Which of 9 crystals that contain zinc has a bulk modulus of 161.5 GPa, within 5.0 GPa? The bulk modulus is calculated for one candidate at a time with MACE-MPA-0 in MACE.

The table lists the mean nearest-neighbour distance of every candidate, taken from earlier calculations.

| candidate | structure | mean nearest-neighbour distance (Å) |
|---|---|---|
| La2ZnMo3O10 | I-4m2 | 2.0710 |
| Mg3ZnO4 | Cmmm | 2.1233 |
| Mn2ZnFeC | P4/mmm | 2.0741 |
| ZnHgPb6Se8 | P2/m | 2.7813 |
| ZnSnSe2 | R-3m | 2.8015 |
| Zn3CdO4 | R3m | 2.0183 |
| Zn2Al3GaO8 | R-3m | 1.9475 |
| Zn2Al3GaO8 | Cm | 1.9207 |
| MgZn3Te2Se2 | Pm | 2.5575 |

Earlier results for crystals that contain zinc show that those with a larger mean nearest-neighbour distance mostly have a lower bulk modulus. This guides the choice.

For Zn2Al3GaO8 (R-3m), the first candidate, the bulk modulus comes out as 184.2 GPa. This is too high, so the next candidate has a larger mean nearest-neighbour distance: Mn2ZnFeC, with 2.0741 Å. It gives 158.5 GPa. This is the crystal sought, and the search ends.